### Search among gallium-doped crystals for a target maximum gap near the Fermi level

A maximum gap near the Fermi level of 3.7 eV, within 0.1 eV, is looked for among 10 gallium-doped crystals. Candidates are calculated singly with PBEsol in VASP.

For reference, distance to the site's neighbours is listed below for all candidates, taken from calculations made earlier.

<table>
<tr><th>candidate</th><th>crystal structure</th><th>defect</th><th>mean distance to neighbours (Å)</th></tr>
<tr><td>HfTiSi2C4</td><td>P3m1</td><td>Ga-doped, cell of 32 atoms</td><td>2.06</td></tr>
<tr><td>Na2MgC2O6</td><td>R-3</td><td>Ga-doped, cell of 44 atoms</td><td>1.75</td></tr>
<tr><td>Ge3PbO8</td><td>Immm</td><td>Ga-doped, cell of 24 atoms</td><td>1.98</td></tr>
<tr><td>ScAlN2</td><td>C2/m</td><td>Ga-doped, +1% biaxial strain in the (001) plane, cell of 32 atoms</td><td>2.17</td></tr>
<tr><td>KAlGeO4</td><td>P31c</td><td>Ga-doped, cell of 42 atoms</td><td>1.83</td></tr>
<tr><td>Ge2SnN4</td><td>R3m</td><td>Ga-doped, cell of 28 atoms</td><td>2.00</td></tr>
<tr><td>TiZnO3</td><td>R3c</td><td>Ga-doped, cell of 40 atoms</td><td>2.01</td></tr>
<tr><td>SiGeO4</td><td>I4_1md</td><td>Ga-doped, cell of 36 atoms</td><td>1.93</td></tr>
<tr><td>NaSn2BiO6</td><td>R3</td><td>Ga-doped, cell of 30 atoms</td><td>2.04</td></tr>
<tr><td>Al7Sb3As4</td><td>R3m</td><td>Ga-doped, cell of 42 atoms</td><td>2.51</td></tr>
</table>

The candidates were chosen with the help of a trend seen in earlier results for gallium-doped crystals: where the distance to the site's neighbours is larger, the maximum gap near the Fermi level is mostly smaller. Ga-doped Ge3PbO8 is calculated first, and its maximum gap near the Fermi level comes out as 0.5 eV. Too low a value is found, so the search moves to a smaller distance to the site's neighbours. For Ga-doped Na2MgC2O6, with 1.75 Å, 4.4 eV is obtained. Following a straight line through the last two results, a distance to the site's neighbours of about 1.79 Å should fit. Ga-doped KAlGeO4, with 1.83 Å, is the nearest remaining and gives 3.7 eV. The target of 3.7 eV is met within the tolerance, so this crystal is the one that was looked for.